# Finding the biaxial strain in the (001) plane that gives Si3N4 (I-43d) a target band gap

At what biaxial strain in the (001) plane does Si3N4 (I-43d) reach a band gap of 4.422 eV, within 0.020 eV? I worked it out with r2SCAN+rVV10 calculations in the unnamed code. Runs are only possible at 0, +1, +2 and +3 %, so I'll stick to those.

At +2 % the first calculation gives 4.486 eV.

That is too high, and one run doesn't tell me which way to go, so I made a second run at 0 %. It gives 4.700 eV.

From a linear estimate on the last two runs, the target should be at about +2.6 %. I went with +3 %, the nearest option, and it gives 4.380 eV.

Neither +2 % nor +3 % is within the tolerance, although 4.422 eV lies between their results and there is no setting in between. +3 % is the closest, giving 4.380 eV. Linear interpolation gives about +2.6 % for the target.

The table below lists all of these runs in the order I ran them.

| strain (%) | band gap (eV) |
|---|---|
| 2 | 4.486 |
| 0 | 4.700 |
| 3 | 4.380 |